The question is which of 12 crystals that contain lead has a maximum zone-centre phonon frequency without LO shift of 209 cm⁻¹, within 20 cm⁻¹. We calculate the maximum zone-centre phonon frequency without LO shift for one candidate at a time, with PBE in the unnamed plane-wave code. The table below lists the mean nearest-neighbour distance of each candidate, known from earlier calculations.

```
candidate           structure  mean nearest-neighbour distance (Å)
Pb4SeS3                  R-3m                                 3.02
NbRuPb2O6              P4/mmm                                 2.15
ZnPbSe2                I4/mcm                                 2.71
ZrTi2Pb3O9               P4mm                                 2.03
SrSn2PbO6               I-42m                                 2.19
Ba2PbBiS6                C2/m                                 2.79
TaPbS2               P6_3/mmc                                 2.61
HfPbO3       cubic perovskite                                 2.26
TaAlPb2O6                Amm2                                 2.08
ZnPb                CsCl type                                 3.17
CaTi2PbSeO5              Amm2                                 2.04
Hf2SnPbO6                Amm2                                 2.09
```

For crystals that contain lead, earlier results indicate that the maximum zone-centre phonon frequency without LO shift is mostly lower when the mean nearest-neighbour distance is larger. The next candidate is chosen with this in mind. The first candidate is CaTi2PbSeO5. Its maximum zone-centre phonon frequency without LO shift comes out as 791 cm⁻¹. Since we are above the target, we move to a larger mean nearest-neighbour distance. Pb4SeS3, at 3.02 Å, gives 222 cm⁻¹. This crystal is therefore the one we were looking for, and the search ends after two runs.